The question is at which biaxial strain in the (0001) plane the volume per atom of In6Sb2As3P (P3m1) reaches 24.81 Å³. A tolerance of 0.06 Å³ is allowed. Calculations with r2SCAN in the unnamed code answer it. The search is limited to the settings -2.4, -1.2, 0, +1.2 and +2.4 %.

At 0 %, the first run yields 24.32 Å³.

The value so far is too low. We know that stretching a crystal usually gives it more volume. The next setting is therefore +2.4 %. It gives 24.84 Å³.

The result is close enough to 24.81 Å³. No further run is needed.

Interpolated between runs, the exact target of 24.81 Å³ lies near +2.26 %.